# Selection of a crystal by formation energy from crystals of space group Pmm2

We sought, among 13 crystals of space group Pmm2, a crystal with a formation energy of -0.25 eV/atom to within 0.06 eV/atom. Candidates were calculated one after another with PBEsol using the unnamed code. The known values of the mean atomic mass for the candidates are given in the following table.

| candidate | mean atomic mass (u) |
|---|---|
| Al3Ag3AuSb | 90.4 |
| VSn2SbO6 | 50.6 |
| AlGa3Bi3P | 111.8 |
| In3Ag3AuSb | 123.3 |
| K2Ag8Te3Se3 | 97.6 |
| Ni2SiGe | 54.5 |
| AlGa3As3P | 61.5 |
| TaNbCN | 75.0 |
| Zr3Cd2Ag3 | 102.8 |
| AlGa3Sb3P | 79.1 |
| Hf3Nb5N8 | 69.5 |
| GaIn5AsP5 | 72.8 |
| Cu3Ag3Sn2 | 94.0 |

Earlier results for crystals of space group Pmm2 show that those with a higher mean atomic mass mostly have a higher formation energy. This trend was used to guide the choice among the candidates. The calculation for In3Ag3AuSb, taken first, gives -0.01 eV/atom. With the value above the target, the search moved to Zr3Cd2Ag3, a crystal with a lower mean atomic mass (102.8 u), which gives 0.01 eV/atom. Contrary to the rule of thumb, the result for Zr3Cd2Ag3 moved away from the target, indicating that the mean atomic mass is not the only factor. To lower the result, we selected a crystal with a lower mean atomic mass: Al3Ag3AuSb, at 90.4 u. Its calculation yields -0.04 eV/atom. The value lies above the target. The next candidate, AlGa3Sb3P, has a lower mean atomic mass of 79.1 u and gives -0.17 eV/atom. Fitting a straight line to the last two points, the target corresponds to a mean atomic mass near 72.1 u. GaIn5AsP5, at 72.8 u, is the nearest candidate left and yields -0.22 eV/atom. As this value matches the target within the tolerance, the search ends with this crystal, after five runs in total.